## Matching of a target maximum zone-centre phonon frequency without LO shift within a set of crystals of two elements

Calculations with PBEsol+SOC in the unnamed plane-wave code are used to find, among 10 crystals of two elements, a crystal whose maximum zone-centre phonon frequency without LO shift equals 121.2 cm⁻¹ to within 20.0 cm⁻¹. Only one candidate is calculated at a time.

For each candidate, the volume per atom has been obtained in earlier calculations. These values are collected in the table below.

```
candidate         volume per atom (Å³)
TaAl3 (I4/mmm)                  15.570
ThSb (CsCl type)                27.582
ThP (CsCl type)                 21.557
ThAs (CsCl type)                23.359
ZrO2 (P4_2/nmc)                 11.088
SnO2 (P4_2/nmc)                 11.397
Li2O (Pn-3m)                    11.807
YB6 (Pm-3m)                      9.669
Cu2O (Pn-3m)                    12.550
ThBi (CsCl type)                29.196
```

For crystals of two elements, a larger volume per atom has been found in earlier results to go mostly with a lower maximum zone-centre phonon frequency without LO shift, and the selection was guided accordingly.

Starting with ZrO2, a value of 639.6 cm⁻¹ is obtained. With the result above the target, ThP is selected next for its larger volume per atom of 21.557 Å³. This yields 208.5 cm⁻¹. Assuming a linear relation between the last two points, the target corresponds to a volume per atom of roughly 23.677 Å³. Among the candidates left, ThAs is closest at 23.359 Å³, and it yields 146.2 cm⁻¹. This result is too high, so a crystal with a larger volume per atom is taken next: ThSb, with a volume per atom of 27.582 Å³. It gives 122.2 cm⁻¹. This is within the tolerance of the target, 121.2 cm⁻¹, and this crystal is therefore identified as the one sought. The search ended after four runs.